Determination of the biaxial strain in its plane at which FeCoO4 (single layer) attains a target film height

The biaxial strain in its plane at which the film height of FeCoO4 (single layer) reaches 1.87 Å, within 0.01 Å, was sought by calculations at the PBEsol level with GPAW. The accessible settings are restricted to 0, +1, +2 and +3 %, and no runs are possible at any other value.

Initially, 0 % was used, and 1.94 Å was obtained.

A value above the target was obtained in the first run, which used a setting at one end of the range. The search is therefore continued on the one remaining side, with +2 %. The result is 1.87 Å. The target of 1.87 Å is thus met within the tolerance, and the search is ended after two runs.